# Search over pressure for a target maximum atomic spin moment in MnZnAlCu (P4mm)

This section determines the pressure required for MnZnAlCu (P4mm) to reach a maximum atomic spin moment of 2.483 μB within 0.020 μB. All runs were performed in FLEUR at the PBE level. Of all conceivable settings, runs are possible only at 0, 4, 8 and 12 GPa.

The search was started at 12 GPa, where a value of 2.255 μB was obtained.

A value that was too low was obtained with the first run, which used an extreme setting. Settings on one side only are left to be tried. 4 GPa was run next and yielded 2.422 μB.

From a straight line through the last two points, the target is expected at approximately 1.1 GPa, so the nearest available setting, 0 GPa, was used next, giving 2.524 μB.

Between 0 GPa and 4 GPa, two adjacent settings, the target of 2.483 μB is crossed, but neither result is close enough to it. The nearest value is 2.524 μB, for 0 GPa. By linear interpolation, the target would be reached at about 1.6 GPa.